Among 12 crystals of space group Imm2, the crystal with a band gap of 0.77 eV, within 0.10 eV, was searched for by calculating candidates individually with LDA in CP2K. The crystal structures used in these calculations had previously been relaxed with r2SCAN. The following table gives the known mean atomic mass of each candidate.

```
candidate     mean atomic mass (u)
Al2Ga3As5                    63.77
GaB2N3                       22.23
SiSn                         73.40
In3As2P                      87.55
Si5GeC4                      26.11
MgZn4S5                      44.61
MgAl2Ga2CdO8                 32.72
AlGaCu2O4                    35.97
Al2Ga2InP5                   46.31
Zn4Cd3O7                     50.77
Y2Sc2Ga2InN7                 44.29
Al3CoNi                      39.71
```

For crystals of space group Imm2, previous calculations indicate that those with a higher mean atomic mass mostly have a smaller band gap, and the next candidate was chosen on this basis. We began with In3As2P, for which the band gap was calculated to be 0.00 eV. The result lies below the target. The next candidate, SiSn, has a lower mean atomic mass (73.40 u) and gave 0.00 eV. To raise the value, a candidate with a lower mean atomic mass was selected. Al2Ga3As5, with 63.77 u, gave 0.84 eV. This crystal thus satisfies the target of 0.77 eV and concludes the search.